For MoSiGe (I4mm), the thickness of a film with (110) faces giving a density of states near the Fermi level of 0.554 states/eV per atom, within 0.002 states/eV per atom, was sought. The runs used BLYP in VASP 6.6.1. Structural relaxation had been done beforehand with PBEsol. Runs were available for 4.6, 6.9, 9.2 and 11.5 Å, and only for these.

Starting at 11.5 Å, the calculation returned 0.550 states/eV per atom.

The first run used a setting at one end of the range and gave a value that was too low. The search therefore moved to the only side left and tried 6.9 Å, which gave 0.704 states/eV per atom.

At 9.2 Å, between 6.9 Å and 11.5 Å, where the target had been bracketed, the result was 0.555 states/eV per atom.

With this the target of 0.554 states/eV per atom was met within the tolerance, and the search stopped.